# HfRh3 (Cu3Au type): adjusting biaxial strain in the (001) plane to reach a prescribed Fermi velocity

The question addressed is which biaxial strain in the (001) plane brings the Fermi velocity of HfRh3 (Cu3Au type) to 4.26 ×10⁵ m/s, within 0.01 ×10⁵ m/s. Answers are obtained from LDA calculations carried out in FLEUR. All structures were first relaxed using r2SCAN, and the present calculations were performed on these relaxed structures. Calculations are available only at the following settings: -3.6, -2.4, -1.2 and 0 %.

The initial setting is 0 %. This gives 4.19 ×10⁵ m/s. The initial calculation was made at an extreme setting and produced a value below the target. This leaves only settings on one side, and the search proceeds to -2.4 %, for which the result is 4.30 ×10⁵ m/s.

Drawing a straight line through the two most recent points, one expects the target at roughly -1.5 %. The run at -1.2 %, the nearest available setting, gives 4.24 ×10⁵ m/s. Although 4.26 ×10⁵ m/s lies between the results for -2.4 % and -1.2 %, which are adjacent among the available settings, neither result falls within the tolerance. Of the two, -1.2 % comes closest, with 4.24 ×10⁵ m/s. Interpolating linearly gives an estimate of about -1.6 %.

The runs described above are listed below in the order in which they were carried out.

```json
[
  {"strain (%)": 0, "mean Fermi velocity (×10⁵ m/s)": 4.19},
  {"strain (%)": -2.4, "mean Fermi velocity (×10⁵ m/s)": 4.30},
  {"strain (%)": -1.2, "mean Fermi velocity (×10⁵ m/s)": 4.24}
]
```